On the strain along [0001] under uniaxial stress required for a given band gap of WS2 (R3m)

This problem asks for the strain along [0001] under uniaxial stress that brings the band gap of WS2 (R3m) to 1.89 eV, within 0.01 eV. Each run is a GFN1-xTB calculation in tblite 0.8.0. Only the settings -1, 0, +1 and +2 % are available for the runs.

Starting at 0 %, the calculation gives 1.83 eV. This value is too low. Since a single run does not show in which direction to move, a second run is made at +1 %. It gives 1.89 eV. The result agrees with the target of 1.89 eV within the tolerance, so the search is complete after two runs.